**Finding a crystal with the wanted minimum direct gap among crystals that contain nitrogen**

Using WC in GPAW, we go through 9 crystals that contain nitrogen one at a time, looking for a minimum direct gap of 4.34 eV within 0.10 eV. The crystal structures had been relaxed beforehand, using PBEsol.

Here are the candidates with their known mean atomic mass:

```
candidate,structure,mean atomic mass (u)
Si2GeN4,P2_1/m,26
Si3N4,P6_3/m,20
Al2GaAsN4,Pm,32
InAlN2,P3m1,42
Ge2SiN4,P2_1/m,33
ScInN2,P-3m1,47
Sr3SbN,Pm-3m,80
YScAl2N4,C2/m,30
Si3Ge3N8,Pm,30
```

For crystals that contain nitrogen, earlier results suggest a simple rule: a higher mean atomic mass mostly means a smaller minimum direct gap. We follow it here.

Starting with Si3Ge3N8, we get 3.35 eV.

That is too low, so next we take a crystal with a lower mean atomic mass: Si3N4, whose mean atomic mass is 20 u. It gives 4.41 eV.

Close enough to 4.34 eV. This crystal is the one we were after.